Here it is shown how the pressure can be found at which the mean nearest-neighbour distance of Si5Ge6C (P3m1) equals 2.23 Å to within 0.01 Å. Each run is a calculation with PBEsol in GPAW. The choice of settings is limited, since a run can be set up only at 0, 5, 10 and 20 GPa.

A value of 2.30 Å is found in the first run, which is made at 0 GPa. The result obtained so far is too high. This can be corrected by using the fact that pressure usually brings the atoms closer together. On that basis 5 GPa is chosen, giving 2.26 Å. From the last two runs, a straight line gives about 8.7 GPa for the target. The closest available setting, 10 GPa, is chosen, and 2.23 Å is found. This is within the tolerance, so the search is complete.